The question is which of 12 crystals of space group P3m1 has a minimum optical phonon frequency of 168.6 cm⁻¹, within 6.0 cm⁻¹. I calculated the minimum optical phonon frequency one candidate at a time with rev-vdW-DF2 in VASP.

The table below lists the volume per atom of every candidate, as known from earlier calculations.

```
candidate	volume per atom (Å³)
NbWSe2S2	19.963
AlSnPS	24.390
Mo2Se3S	19.796
HfSeS	23.381
ZrSeS	23.772
SnPbCS	23.773
CdPb2I6	40.012
Hf2Se3S	24.113
B2CO	7.458
AlBCO	9.836
B2SeC	10.952
Cd2PI	31.905
```

Earlier results for crystals of space group P3m1 suggest that the minimum optical phonon frequency is mostly lower when the volume per atom is larger. That guided my choice.

For CdPb2I6, my first candidate, the minimum optical phonon frequency is 15.0 cm⁻¹.

The value is too low, so HfSeS is tried next for its smaller volume per atom of 23.381 Å³. It gives 106.6 cm⁻¹.

Fitting a straight line to the last two results, the target should be at a volume per atom of roughly 12.124 Å³. The closest remaining candidate is B2SeC (10.952 Å³), which gives 166.4 cm⁻¹.

This crystal is the one I was searching for.